For Zn3HgS4 (P3m1), the question is which thickness of a film with (11-20) faces gives a band gap of 2.7 eV, to within 0.1 eV. It is answered with HSE06 calculations in the unnamed code. Runs can be performed only at 3.9, 5.8, 7.7 and 9.6 Å.

The search starts at 7.7 Å, which gives 2.9 eV. The value is too high. With only one run the direction is unknown, so a second run follows at 5.8 Å, giving 3.1 eV. That moved away from the target. Going the other way, to 9.6 Å, gives 2.6 eV. That is close enough to 2.7 eV, and the search finishes here.